This search covers 12 crystals of space group C2 and targets an effective electron mass of 0.68 mₑ within 0.03 mₑ. The effective electron mass is calculated for each candidate in turn, with PBE in VASP.

Earlier calculations provide the following band gaps for the candidates.

| candidate | band gap (eV) |
|---|---|
| Zn2GeP2Br2 | 0.631 |
| LiScAs2O7 | 3.465 |
| Zn2GeP2Cl2 | 0.769 |
| InB3O6 | 3.233 |
| Al3In2As5 | 0.811 |
| AlGaN2O8 | 4.200 |
| Bi2AsPO8 | 3.385 |
| ScAlSi2O7 | 4.553 |
| Si3GeSn2N8 | 1.687 |
| Al2B3P5 | 1.031 |
| Al2Ga3Sb5 | 0.325 |
| Zn2GeP2I2 | 0.826 |

In earlier results for crystals of space group C2, candidates with a larger band gap were mostly those with a larger effective electron mass. This informs which one we try next.

1. Our first calculation, for Si3GeSn2N8, yields 0.27 mₑ.
2. Since the value falls short, we try Bi2AsPO8, whose band gap is larger at 3.385 eV. It gives 0.88 mₑ.
3. The last two results point, on a straight line, to a band gap of about 2.828 eV. The nearest remaining crystal is InB3O6, with 3.233 eV, giving 0.60 mₑ.

After three runs, the search ends without a match. The results so far, together with the rule guiding the search, place the wanted band gap between 3.233 eV and 3.385 eV, but none of the untried candidates falls in that range. The closest result was that of InB3O6, at 0.60 mₑ.